This section asks one question. What biaxial strain in the (001) plane gives Al2In3As2P3 (Cm) a strain normal to the plane of -0.63 %, within 0.10 %? Runs with PBEsol in VASP settle it. We can compute results at -1.5, -0.75, +0.75 and +1.5 %, and at no other setting.

First, a run at -0.75 %. It gives 0.68 %. The current result is too high. Because a crystal that is stretched in a plane usually gets thinner across it, the search turned to +1.5 %, which gave -1.34 %. Drawing a straight line through the last two results gives about +0.71 %. The run at +0.75 %, the nearest setting, yields -0.67 %. This is close enough to the target of -0.63 %. The search stops here.